We want to find the biaxial strain in the (001) plane that brings the band gap of AlPO4 (I-4) to 5.811 eV, with a tolerance of 0.006 eV, using optB88-vdW calculations in VASP 6.6.1. We start from structures that had already been relaxed with r2SCAN. We are restricted to the settings -2.25, -1.5, -0.75 and 0 %, and no other runs can be performed.

Starting at -0.75 %, we find 5.774 eV. We are below the target and do not yet know the direction to move in, so we calculate at 0 % as well and get 5.734 eV. The straight line through the two latest runs meets the target at about -1.44 %. Taking the nearest available setting, -1.5 %, we find 5.812 eV. The result is within the tolerance of the target, so we stop here, having made three runs.